Matching a set maximum zone-centre phonon frequency without LO shift within crystals of space group P6_3/mmc

One candidate at a time, calculations with r2SCAN in VASP 6.6.1 determine the maximum zone-centre phonon frequency without LO shift until one of 10 crystals of space group P6_3/mmc gives 693.2 cm⁻¹ within 20.0 cm⁻¹.

Each candidate already has a calculated volume per atom from earlier work, listed here:

| candidate | volume per atom (Å³) |
|---|---|
| Nb2PbC | 16.5 |
| Cu | 11.5 |
| SrAlSn | 28.8 |
| BaMnO3 | 13.7 |
| MnPbO3 | 12.8 |
| SrInSn | 31.6 |
| K3Sb | 43.0 |
| SrGaSn | 28.4 |
| Pt | 15.4 |
| SrAl2P2 | 22.8 |

In earlier results for crystals of space group P6_3/mmc, the maximum zone-centre phonon frequency without LO shift is mostly lower when the volume per atom is larger. The candidates are chosen with this in mind.

The first result, for K3Sb, is 134.6 cm⁻¹. Since the value lies below the target, the search picks Nb2PbC, whose volume per atom of 16.5 Å³ is smaller. It gives 618.1 cm⁻¹. A straight line through the last two results reaches the target at a volume per atom near 12.4 Å³. Nearest among those left is MnPbO3 (12.8 Å³), with a result of 691.6 cm⁻¹. This crystal meets the target of 693.2 cm⁻¹, so no further candidate follows.